# Crystals that contain boron screened for a target volume per atom

We seek, among 11 crystals that contain boron, a crystal with a volume per atom of 9.92 Å³. A deviation of 0.60 Å³ is accepted. Each candidate is calculated separately with LDA, using CP2K 2026.2.

We already know the mean atomic mass of all candidates. It is listed below.

```
candidate  structure  mean atomic mass (u)
Al2InBP4        P3m1                 37.94
InB5N6         P-62m                 21.08
AlBBiAs          R3m                 80.42
CrFeB8          C2/m                 19.43
AlGa2BSb4        R3m                 83.03
ScAlB2N4          Pm                 18.70
AlBSb2          P3m1                 70.33
GaBPN           P3m1                 31.38
Cr3TlB4         Pmmm                 50.45
B4AsN3         P-43m                 20.02
B4SbN3          Pmm2                 25.88
```

Earlier results for crystals that contain boron show a pattern. Those with a higher mean atomic mass mostly have a larger volume per atom. This guides the choice of candidates.

The starting candidate is AlBBiAs. The value obtained is 21.18 Å³. This is too high. The next candidate should have a lower mean atomic mass. We take Al2InBP4, with a mean atomic mass of 37.94 u. It gives 18.96 Å³. The result lies above the target. We therefore turn to a crystal with a lower mean atomic mass: ScAlB2N4, at 18.70 u. Its value is 8.31 Å³. A straight line through the last two results puts the target at a mean atomic mass of about 21.61 u. Of the remaining candidates, InB5N6 comes nearest, at 21.08 u. It gives 9.78 Å³. With this result the target is met. The search ends here.